Among 13 crystals that contain sulfur, we looked for one with a band gap of 4.6 eV, within 0.1 eV. The band gap was calculated with G0W0@r2SCAN in VASP, candidate by candidate. The crystal structures had been relaxed with HSE06+D3 before these calculations. For each candidate, the mean atomic mass was known in advance. The table gives it.

<table>
<tr><th>candidate</th><th>structure</th><th>mean atomic mass (u)</th></tr>
<tr><td>H2C4SN</td><td>P2_1/c</td><td>12</td></tr>
<tr><td>HgS</td><td>P3_221</td><td>116</td></tr>
<tr><td>In8SeS7</td><td>R3m</td><td>76</td></tr>
<tr><td>In8Se5S3</td><td>Cm</td><td>88</td></tr>
<tr><td>SbS2</td><td>C2/m</td><td>62</td></tr>
<tr><td>La2Te2S</td><td>R-3m</td><td>113</td></tr>
<tr><td>H12C11S</td><td>P-1</td><td>7</td></tr>
<tr><td>V2Pd3S8</td><td>P-3m1</td><td>52</td></tr>
<tr><td>SnS2</td><td>P6_3mc</td><td>61</td></tr>
<tr><td>Ga8Se5S3</td><td>P3m1</td><td>66</td></tr>
<tr><td>InS</td><td>R-3m</td><td>73</td></tr>
<tr><td>Mo4Se7S</td><td>R3m</td><td>81</td></tr>
<tr><td>W2TeSe2S</td><td>P3m1</td><td>114</td></tr>
</table>

Among crystals that contain sulfur, a higher mean atomic mass had mostly gone with a smaller band gap in earlier results. We used this to choose. In8Se5S3 was calculated first. The band gap was 1.5 eV. That was too low. So a crystal with a lower mean atomic mass came next: H12C11S, with 7 u. It gave 4.6 eV. That was within the tolerance, so this crystal was the one sought. No more crystals were tried.